Calculations with PBEsol in the unnamed code were made one candidate at a time to find which of 10 crystals of space group C2 had a Young's modulus of 160 GPa, with a tolerance of 6 GPa.

The table below lists the volume per atom of the candidates, taken from earlier calculations.

```
candidate      volume per atom (Å³)
Al3Ga2InSb4P2                 26.57
Si2Ge3SnN8                    11.28
Li2ZnSiSe2S2                  20.30
Sn3CO8                        12.38
SiGe3Sn2N8                    12.09
ZnHg2Te3                      28.42
Al2Cu2SeS3                    18.80
Ge3Sn3N8                      12.91
Ga3InB2P6                     17.46
YScSi2O7                      12.09
```

In choosing among the candidates, use was made of earlier results for crystals of space group C2: those with a larger volume per atom had mostly shown a lower Young's modulus.

The first candidate was Al3Ga2InSb4P2, whose Young's modulus came out at 81 GPa.

The result fell short of the target, and a candidate with a smaller volume per atom was chosen, Li2ZnSiSe2S2 at 20.30 Å³. This gave 50 GPa.

Against expectation, the result for Li2ZnSiSe2S2 lay further from the target, showing that the volume per atom was not all that counted. Further candidates followed. As the value was below the target, Si2Ge3SnN8 was calculated next, having a smaller volume per atom, 11.28 Å³. It gave 248 GPa.

The result exceeded the target, and a candidate with a larger volume per atom was chosen, Al2Cu2SeS3 at 18.80 Å³. This gave 91 GPa.

A straight line through the last two results put the target at a volume per atom of about 15.50 Å³. Of the candidates left, Ga3InB2P6 came nearest, at 17.46 Å³, and it gave 159 GPa.

With this, the crystal in question had been found, and the search concluded.